# Finding the share of Sb replaced by As that gives Al5Ga3Sb8 (Cm) its target lattice parameter c

Goal: find the share of Sb replaced by As at which the lattice parameter c of Al5Ga3Sb8 (Cm) reaches 7.1701 Å, within 0.0300 Å. We run r2SCAN calculations in VASP. We can run the calculations only at 0, 12.5, 62.5, 75 and 100 %.

First run at 0 %: 7.5503 Å. The value from the first run, at an end of the range, is too high. The search therefore continues on the remaining side with 62.5 %, and the result is 7.1810 Å. This meets the target of 7.1701 Å, so no further runs are needed.